Calculations with PBE in CP2K are used to locate the share of As replaced by Sb at which the mean nearest-neighbour distance of AlTlAsP (P3m1) equals 2.59 Å to within 0.01 Å. Runs are available only at 0, 25, 50, 75 and 100 %.

We begin at 25 % and obtain 2.55 Å. Below target. A second point at 0 % is needed to see the direction and gives 2.53 Å. The last two results, joined by a straight line, point to about 75 %. We run the nearest available setting, 75 %, and obtain 2.59 Å. The result matches the target of 2.59 Å within the tolerance, so the search stops after three runs.